Which biaxial strain in the (100) plane gives MnWO4 (P2/c) a volume per atom of 11.40 Å³, to a tolerance of 0.03 Å³? Runs with PBEsol in GPAW settle the question. The available runs are limited to the settings 0, +1.5, +3 and +4.5 %.

The initial run is made at 0 % and gives 11.26 Å³. The search has so far produced a value that is too low. Because stretching a crystal usually gives it more volume, it proceeds to +3 %, where the result is 11.59 Å³. Linear estimation from the last two runs suggests +1.3 %. Taking the nearest available setting, +1.5 %, one obtains 11.42 Å³. This falls within the tolerance of the target, so the search ends.